### Searching crystals that contain chlorine for a chosen density

Question: which of 15 crystals that contain chlorine has a density of 2.343 g/cm³, within 0.200 g/cm³? We calculate the density one candidate at a time, using rev-vdW-DF2 in CP2K 2026.2.

The table below gives the known mean atomic mass of each candidate.

```
candidate            structure  mean atomic mass (u)
ScInAsCl                   R3m                    68
Cs2Ca2BrCl5               Cmmm                    60
NbAlBi2Cl2                P2/m                   101
K2PbClF6                 Fm-3m                    43
K2PdCl4                 P4/mmm                    47
TaSbCl                    P3m1                   113
CaCl2                 fluorite                    37
CsRbYTlCl6               F-43m                    72
NbSbI4Cl4                 Imm2                    86
Cs2ScTlCl6              P4/mmm                    73
CsGeCl3       cubic perovskite                    62
LiCl                 rock salt                    21
InCl                    I4/mmm                    75
HfCl4                     P2/c                    64
Cs4Sn4BrCl11                Pm                    74
```

We pick candidates using earlier results for crystals that contain chlorine. In that group, mean atomic masses and densities mostly rise together.

The first candidate is NbSbI4Cl4. Its density comes out as 4.351 g/cm³. The result is above the target. The next candidate should have a lower mean atomic mass. We take Cs2Ca2BrCl5, whose mean atomic mass is 60 u, and get 3.091 g/cm³. Above target. The next choice is K2PdCl4, with a lower mean atomic mass of 47 u. Its result is 2.700 g/cm³. A straight line through the last two points hits the target near a mean atomic mass of 35 u. The best remaining match is CaCl2, at 37 u. Its result is 2.450 g/cm³. This is the crystal the search was after. It took four runs to find it.